### Search over pressure for a target lattice parameter c of InTlPN (R3m)

For InTlPN (R3m), the pressure is varied until the lattice parameter c comes to 19.2149 Å, within 0.0200 Å. The calculations use LDA in SIESTA. The choice of setting is restricted to 0, 1.5, 3 and 6 GPa.

The first run, at 0 GPa, gives 19.5220 Å. Pressure usually shortens the lattice parameters. With the value too high, 3 GPa is the next setting, and it yields 19.3498 Å. A straight line through the last two runs reaches the target at about 5.4 GPa. The nearest available setting is 6 GPa, which gives 19.2105 Å. This matches the target within tolerance. Three runs in total.

All runs described above are listed below in the order in which they were made.

| pressure (GPa) | c (Å) |
|---|---|
| 0 | 19.5220 |
| 3 | 19.3498 |
| 6 | 19.2105 |